Matching a target minimum direct gap within crystals that contain tellurium

The aim is to find which of 12 crystals that contain tellurium has a minimum direct gap of 0.784 eV within 0.040 eV. Calculations with PBEsol in the unnamed plane-wave code treat the candidates one after the other. Earlier calculations give the following values of formation energy for the candidates.

| candidate | structure | formation energy (eV/atom) |
|---|---|---|
| MgZn2Te3 | P6_3mc | -0.519 |
| Rb5AgTe3 | P-62m | -0.759 |
| MgCd3Te4 | R3m | -0.492 |
| Mg2Zn3Te5 | R3m | -0.552 |
| ScGe2Sb3Te4Se4 | Cm | -0.286 |
| GaInCdTe4 | I-4 | -0.328 |
| Zn5CdTe6 | P31m | -0.390 |
| Cd5Te4Se | R3m | -0.408 |
| GaInHgTe4 | I-4 | -0.260 |
| FeTeSe | Pmn2_1 | -0.336 |
| Zn2CdHgTe4 | R3m | -0.310 |
| GeTe | R3m | -0.099 |

The choice of candidates follows a trend seen in earlier results for crystals that contain tellurium. In these, a higher formation energy usually comes with a smaller minimum direct gap.

The first candidate is Zn5CdTe6, whose minimum direct gap comes out at 1.109 eV.

The value exceeds the target. We therefore choose GaInHgTe4, whose formation energy is higher at -0.260 eV/atom, and obtain 0.618 eV.

From a straight line through the two most recent results, the target corresponds to a formation energy of about -0.304 eV/atom. The closest remaining crystal is Zn2CdHgTe4 (-0.310 eV/atom), with a result of 0.219 eV.

Against expectation, the result for Zn2CdHgTe4 is further from the target, so the formation energy gives only partial guidance. We keep searching. To bring the value up, we move to FeTeSe, which has a lower formation energy (-0.336 eV/atom). Its result is 0.785 eV.

The crystal thus meets the target of 0.784 eV, and no further candidate is needed.